Problem: among 12 crystals of space group Pmmm, find one with a volume per atom within 0.60 Å³ of 13.41 Å³. Method: PBEsol, in VASP, calculating one candidate after another.

For each candidate, the mean atomic mass is known in advance. It is listed here.

```
candidate,mean atomic mass (u)
TiCoRuMo,76.0
Hf3TiO8,59.3
MnCu3,61.4
CrFeNi2,56.3
AlCuIr,94.2
MnCoNi3Pt3,109.4
Pb4TeSe2S,143.3
Mn2FeNi12Pd,61.0
ScTaH2,57.0
Ru2NClF2,48.3
Cd8Te7S,114.0
ZrNb7N8,53.4
```

Earlier calculations on crystals of space group Pmmm show that the volume per atom mostly increases with the mean atomic mass. This rule, which we apply only to crystals of space group Pmmm, guides the choice.

1. Our first choice is Cd8Te7S, which gives 26.25 Å³.
2. The result is above the target. The next candidate should have a lower mean atomic mass, so we take ZrNb7N8 (53.4 u) and obtain 10.64 Å³.
3. A straight line through the last two results puts the target at a mean atomic mass of about 64.2 u. Of the remaining crystals, MnCu3 comes nearest (61.4 u), and it gives 11.77 Å³.
4. Drawing a straight line through the last two points, we expect the target near a mean atomic mass of 73.0 u. The closest remaining candidate is TiCoRuMo, at 76.0 u, which yields 13.48 Å³.

We have found the crystal we were looking for, which ends the search.